At which strain along [001] under uniaxial stress does the uniaxial stress of NbW2Si6 (Fmmm) reach 4.001 GPa, within 0.900 GPa? PBEsol calculations in VASP 6.6.1 answer this. The available settings are -2, -1, +1 and +2 %, and no others.

A first calculation at +2 % yields 8.413 GPa.

The value so far is too high. Since more stretching needs more tensile stress, the next setting is -1 %, which gives -4.517 GPa.

The linear estimate from the last two runs is about +1.0 %, so the next run is at +1 %, the closest available setting: 4.318 GPa.

That meets the target 4.001 GPa within the tolerance. Search complete after three runs.